## Tuning the volume per atom of Ge3N4 (P6_3/m) by biaxial strain in the (0001) plane

Ge3N4 (P6_3/m): which biaxial strain in the (0001) plane gives a volume per atom of 12.915 Å³, to within 0.030 Å³? Calculations with PBE in the unnamed plane-wave code should answer this. The available settings are 0, +1, +2 and +3 %. No runs are possible between or beyond them.

Starting at 0 % gives 12.731 Å³. +2 % next, because the value is too low and stretching a crystal usually gives it more volume. Result: 13.142 Å³. Drawing a straight line through the last two points puts the target near +0.9 %. The closest setting on offer is +1 %. Result: 12.933 Å³. This is close enough to 12.915 Å³, so the search ends here, after three runs.